**Selecting from crystals that contain silver by basal-plane Drude plasma energy**

Which of 15 crystals that contain silver has a basal-plane Drude plasma energy of 9.1 eV, within 0.2 eV? We calculate the basal-plane Drude plasma energy for one candidate at a time, with PBEsol in VASP 6.6.1.

Earlier calculations give the Fermi velocity of each candidate. The table lists them.

<table>
<tr><th>candidate</th><th>structure</th><th>mean Fermi velocity (×10⁵ m/s)</th></tr>
<tr><td>Al3Ag</td><td>P-3m1</td><td>10.8</td></tr>
<tr><td>Cu2AgIr</td><td>P3m1</td><td>4.9</td></tr>
<tr><td>Ag3Ir</td><td>P-6m2</td><td>4.9</td></tr>
<tr><td>InAg2Sb</td><td>P-6m2</td><td>9.4</td></tr>
<tr><td>AlCuAg2</td><td>P3m1</td><td>8.6</td></tr>
<tr><td>Zr2Ag</td><td>I4/mmm</td><td>4.2</td></tr>
<tr><td>InAgPt2</td><td>P4/mmm</td><td>5.9</td></tr>
<tr><td>Cu2AgRh</td><td>P4/mmm</td><td>4.5</td></tr>
<tr><td>Ag2Bi</td><td>R-3m</td><td>10.7</td></tr>
<tr><td>AgAu2Sn</td><td>P-6m2</td><td>7.6</td></tr>
<tr><td>VAgTe2</td><td>R-3m</td><td>1.7</td></tr>
<tr><td>Al3Ag</td><td>I4/mmm</td><td>13.3</td></tr>
<tr><td>TiGaAgRu</td><td>I-4m2</td><td>3.7</td></tr>
<tr><td>AgPt</td><td>P4/nmm</td><td>4.0</td></tr>
<tr><td>LiAg</td><td>I4_1/amd</td><td>8.9</td></tr>
</table>

Among crystals that contain silver, a higher Fermi velocity mostly goes with a higher basal-plane Drude plasma energy, as earlier results show. This guides our next pick.

1. TiGaAgRu goes first. It gives 4.6 eV.
2. The result lies below the target. The next candidate needs a higher Fermi velocity. We take Al3Ag (P-3m1) (10.8 ×10⁵ m/s) and get 9.0 eV.

This is within the tolerance of the target, and the search stops after two runs.